The question addressed here is which biaxial strain in the (001) plane yields a volume per atom of 11.058 Å³ for ZrSiO4 (I4_1/amd), within 0.020 Å³. It is answered by rigid-ion Morse calculations in LAMMPS. The set of settings for which runs are possible is limited to -1, 0, +1 and +2 %.

The search is started at 0 %, which yields 10.916 Å³. Because stretching a crystal usually gives it more volume, and the current value is too low, the search was moved to +2 %. There, 11.232 Å³ was obtained. Assuming a linear dependence between the last two points, the target would be reached at about +0.9 %. At +1 %, the nearest setting available, 11.071 Å³ is obtained. The result therefore agrees with the target of 11.058 Å³ within the tolerance, so no further runs were made. In total, three runs were required.